### Search over biaxial strain in the (001) plane for a chosen density of Pt3IrSi2Ge2 (Pm)

For Pt3IrSi2Ge2 (Pm), the biaxial strain in the (001) plane that gives a density of 12.564 g/cm³, within 0.020 g/cm³, is sought with PBE calculations in VASP. Only the settings 0, +1, +2 and +3 % are available for runs.

At +3 %, the result is 12.436 g/cm³. The current value is too low. As stretching a crystal usually lowers its density, the search steps to +1 % and obtains 12.687 g/cm³. The last two runs, joined by a straight line, point to about +2.0 %. +2 % is the closest available and gives 12.560 g/cm³. That meets the target of 12.564 g/cm³ within tolerance. The search stops here, after three runs.

Run log, in the order the calculations were made:

| strain (%) | density (g/cm³) |
|---|---|
| 3 | 12.436 |
| 1 | 12.687 |
| 2 | 12.560 |